**Target strain normal to the plane for WMoSi4 (C2/m): a search over biaxial strain in the (001) plane**

I search for the biaxial strain in the (001) plane that brings the strain normal to the plane of WMoSi4 (C2/m) to 0.96 % ± 0.10 %, calculating with PBEsol in Quantum ESPRESSO. I can run calculations only at the following settings: -2, -1, +1 and +2 %.

Run one, at +1 %: -0.46 %. So far the result is too low. Because a crystal that is stretched in a plane usually gets thinner across it, the next run used -1 %. It gives 0.49 %.

From a straight line through the last two points, the target lies at roughly -2.0 %. I use -2 % and get 1.02 %. That is within the tolerance, so the search ends here.